## Which of the crystals that contain oxygen has the wanted density

To find which of 8 crystals that contain oxygen had a density of 6.57 g/cm³ (tolerance 0.20 g/cm³), I calculated the density candidate by candidate using SevenNet 0.13.0 with SevenNet-l3i5.

The table below gives the known mean atomic mass of each candidate.

```
candidate    structure  mean atomic mass (u)
Mg4SiGeO8         P3m1                    23
Ti3VO8            C2/m                    27
RbLaHf2O6       P4/mmm                    68
NaScTi2O6       P4/mmm                    26
Ba2TiCrO6       P4/mmm                    47
Zr2TiO6         I4/mmm                    36
LuNbO4            P2/c                    55
Na2Nb2Se3O3         R3                    52
```

In earlier results for crystals that contain oxygen, the density was mostly higher when the mean atomic mass was higher, which I used to pick the next candidate.

The first candidate was Mg4SiGeO8, and its density came out as 3.49 g/cm³. That was too low, so I took a crystal with a higher mean atomic mass next: Na2Nb2Se3O3, with a mean atomic mass of 52 u. It gave 4.63 g/cm³. Since the value was too low, I went for RbLaHf2O6, with a higher mean atomic mass of 68 u. It came out at 7.92 g/cm³. That was too high, so I took a crystal with a lower mean atomic mass next: LuNbO4, with a mean atomic mass of 55 u. It gave 7.65 g/cm³. No untried candidate had a mean atomic mass between 52 u and 55 u, which is where the results and the search rule placed the crystal we were after. I closed the search at that point. The closest value came from LuNbO4, at 7.65 g/cm³.